The aim was to find, among 13 crystals that contain lithium, one whose effective hole mass is 0.682 mₑ to within 0.100 mₑ. I used r2SCAN in the unnamed plane-wave code and calculated one candidate at a time. Earlier calculations give the band gap of all candidates, as listed below.

```
candidate    structure  band gap (eV)
LiTl2SbI6        Fm-3m          1.986
Li3PS4          Pmn2_1          3.167
LiAlS2        P6_3/mmc          2.408
Na3LiNb4O12         C2          4.194
Li4Zn4AsP3       P-43m          1.336
NaLiTa2O6          R32          3.522
LiInTe2          I-42d          1.911
CaLiBi          P4/nmm          1.106
Li8Te3O          Pm-3m          1.978
Li2Ga2Se3S          C2          2.889
Li3Ag5O4          C2/m          1.109
Li4CuAg3S4       I-42m          0.526
LiReO4           Fd-3m          4.577
```

I relied on a trend seen in earlier results for crystals that contain lithium: where the band gap is larger, the effective hole mass is mostly larger as well.

1. The first candidate is CaLiBi, and its effective hole mass comes out as 0.212 mₑ.
2. Since the result is too low, the next candidate has a larger band gap. I chose LiInTe2 (1.911 eV), which gives 0.389 mₑ.
3. A straight line through the last two results puts the target at a band gap of about 3.244 eV. Of the remaining candidates, Li3PS4 comes nearest, at 3.167 eV. It gives 1.424 mₑ.
4. The linear estimate from the last two results is a band gap of about 2.267 eV. Among the remaining crystals, LiAlS2 with 2.408 eV is nearest, and its result is 0.837 mₑ.
5. A straight line through the last two results puts the target at a band gap of about 2.208 eV. Of the remaining candidates, LiTl2SbI6 comes closest (1.986 eV), and it gives 1.187 mₑ.
6. The result for LiTl2SbI6 moved away from the target, against the rule of thumb, so the band gap is not all that counts. I continue the search. Since the result is too high, the next candidate has a smaller band gap. I chose Li8Te3O (1.978 eV), which gives 0.648 mₑ.

This crystal meets the target of 0.682 mₑ, and I ended the search here.